# Finding a crystal with a chosen substitution energy among gallium-doped crystals

The task is to find a crystal among 14 gallium-doped crystals whose substitution energy is 1.06 eV. A deviation of 0.10 eV is allowed. We calculate one candidate after another with PBE in VASP 6.6.1.

We start from known values. The table shows the distance to the site's neighbours of each candidate, taken from earlier calculations.

```
candidate	crystal structure	defect	mean distance to neighbours (Å)
Mg2SiSnN4	I-4	Ga-doped, cell of 32 atoms	1.9807
Al4AsP3	R3m	Ga-doped, cell of 32 atoms	2.4035
InPd5As	P4/mmm	Ga-doped, cell of 28 atoms	2.5377
ZnCd2HgTe4	I-4	Ga-doped, cell of 32 atoms	2.8165
ScAlIn2O6	R3	Ga-doped, cell of 40 atoms	2.0330
Si2SnO6	C2	Ga-doped, cell of 36 atoms	1.8466
ZnAl4Pd	I422	Ga-doped, cell of 24 atoms	2.6763
AlCuS2	I-42d	Ga-doped, cell of 32 atoms	2.3150
Sc2Al2InN5	R-3m	Ga-doped, cell of 40 atoms	2.1583
Si3GeO8	P-4	Ga-doped, cell of 24 atoms	1.8429
WGe2	I4/mmm	Ga-doped, cell of 27 atoms	2.7493
V6OsGe	Pm-3	Ga-doped, cell of 32 atoms	2.6861
SiC	zinc blende	Ga-doped, cell of 32 atoms	2.0153
Sn2Pb3SeS4	Cm	Ga-doped, cell of 30 atoms	2.9014
```

The choice is guided by earlier results for gallium-doped crystals. In those, the distance to the site's neighbours and the substitution energy mostly move in opposite directions. A larger distance to the site's neighbours therefore points to a lower substitution energy.

First comes Ga-doped ZnAl4Pd. The calculated substitution energy is 0.10 eV. Too low. We move to a smaller distance to the site's neighbours and choose Ga-doped Al4AsP3 (2.4035 Å). The result is 0.44 eV. A straight line through the last two results puts the target at a distance to the site's neighbours of about 1.9060 Å. Of the remaining candidates, Ga-doped Si2SnO6 comes nearest, with 1.8466 Å. It gives 1.08 eV. The value agrees with 1.06 eV within the tolerance. So this crystal is the one we wanted.